### Tuning the density of ZrHfNi2Sn2 (R3m) by biaxial strain in the (11-20) plane

Calculations with PBE in VASP are used to find the biaxial strain in the (11-20) plane that gives ZrHfNi2Sn2 (R3m) a density of 8.507 g/cm³, with a tolerance of 0.030 g/cm³. Runs are available at 0, +1.5, +3 and +4.5 % and at no intermediate or further settings.

Starting at 0 %, the calculated value is 8.993 g/cm³.
It is known that stretching a crystal usually lowers its density. With the current value too high, this points to +3 % as the next setting. The run gave 8.652 g/cm³.
A straight line through the last two runs reaches the target at about +4.3 %. The nearest available setting is +4.5 %, which gives 8.492 g/cm³.
This meets the target within the tolerance. The search stops here, with three runs made in total.